## A crystal with the wanted formation energy among crystals of four elements

We search 11 crystals of four elements for one with a formation energy of -1.470 eV/atom, give or take 0.100 eV/atom, running PBEsol in VASP for one candidate at a time.

The mean nearest-neighbour distances of the candidates come from earlier calculations and are listed below.

| candidate | structure | mean nearest-neighbour distance (Å) |
|---|---|---|
| CrWMo2N4 | P3m1 | 2.101 |
| RbMgCuF4 | P4/mmm | 2.153 |
| K2Li2I2O | I4/mmm | 2.306 |
| Sr2Cu3Br2O4 | I4/mmm | 2.273 |
| NaYZr2O6 | Pmm2 | 2.059 |
| Ga3In3Sb2As4 | Pm | 2.542 |
| ZrNb2SiO8 | Pmm2 | 1.962 |
| CoCuAgMo | F-43m | 2.581 |
| Ti8SeC2S | C222 | 2.148 |
| Ga3InAs2P2 | Cm | 2.399 |
| AlGa4As3P2 | Cm | 2.388 |

For crystals of four elements, earlier results link a larger mean nearest-neighbour distance to a higher formation energy in most cases. That guides which candidate comes next.

We begin the search at ZrNb2SiO8, which yields -2.579 eV/atom.

Since the value is too low, we try RbMgCuF4, which has a larger mean nearest-neighbour distance (2.153 Å). Result: -2.366 eV/atom.

We need a higher value and turn to Sr2Cu3Br2O4, with a larger mean nearest-neighbour distance of 2.273 Å. It returns -1.520 eV/atom.

This crystal fits -1.470 eV/atom, so the search closes after three runs.